I search for the share of Sb replaced by As that gives Bi2Sb4Te7Se2 (single layer) a lattice parameter a of 4.133 Å (tolerance 0.008 Å), calculating with PBE in the unnamed code. My calculations are restricted to 0, 25, 50, 75 and 100 %, so the answer has to come from those runs.

First run at 25 %: 4.252 Å. That is too high, and one run does not tell me which way to move, so I try 75 % next. It gives 4.171 Å. Drawing a straight line through the last two results, I expect the target near 98 %. I run the closest setting, 100 %, and get 4.128 Å. That is inside the tolerance, and I need no further runs.